## Target density for SiO2 (I-42d): a search over biaxial strain in the (100) plane

The aim is to find the biaxial strain in the (100) plane at which SiO2 (I-42d) has a density of 2.151 g/cm³, to within 0.010 g/cm³. I use r2SCAN in VASP. Available settings: -2.4, -1.2, 0, +1.2 and +2.4 %. Calculations at other settings are not possible.

The first run, at +2.4 %, gives 2.092 g/cm³. So far the result is too low. Because stretching a crystal usually lowers its density, the next run used 0 %. It gives 2.212 g/cm³. A straight line through the last two runs reaches the target at about +1.2 %. The nearest available setting is +1.2 %, which gives 2.152 g/cm³. This meets the target within the tolerance, which ends the search after three runs.